## Target volume per atom for Sn2PbS3 (P-3m1) and the strain along [1-100] under uniaxial stress that gets there

We want the strain along [1-100] under uniaxial stress that brings the volume per atom of Sn2PbS3 (P-3m1) to 25.76 Å³, give or take 0.01 Å³. Calculations with MACE-MPA-0, run in MACE, are used to find it. Worth bearing in mind that runs are limited to -2.25, -1.5, -0.75 and 0 %.

We begin at 0 %, which gives 25.80 Å³. Because stretching a crystal usually gives it more volume, and the current value is too high, -0.75 % is the setting to try next. It gives 25.75 Å³. Inside the tolerance, so no further runs are needed. Two runs in all.